Our goal here is a minimum direct gap of 1.35 eV for MgS2 (R-3m), within 0.02 eV. We vary the thickness of a film with (11-20) faces and calculate each setting with rVV10 in VASP. The geometry comes from another method: we relax each crystal structure with PBEsol before computing anything else. We can only run calculations at 3.9, 5.9, 7.9 and 9.8 Å, so those are the settings we have to work with.

Running first at 3.9 Å, we get 1.96 eV.

Starting at an end of the range, we get a value that is too high. That leaves one direction to search in. 7.9 Å comes next and gives 1.34 eV. We are within the tolerance now, so we can stop. In total it takes two runs.